For ZnCd3SeS3 (R3m), the question is at which biaxial strain in the (10-10) plane the density reaches 4.787 g/cm³, within 0.008 g/cm³. Calculations with Stillinger-Weber in LAMMPS answer it one run at a time. The calculations can only be carried out at a fixed set of settings, namely 0, +0.8, +1.6 and +2.4 %.

The search opens at 0 %, with a result of 4.944 g/cm³. With the current result too high, physics offers a clear hint: stretching a crystal usually lowers its density. Following that hint, the search moves to +1.6 %, which gives 4.841 g/cm³. Drawing a straight line through the two most recent results points to about +2.44 %. We take the closest setting, +2.4 %, and get 4.792 g/cm³. The value now falls within the accepted range around the target, so the search is complete after three runs.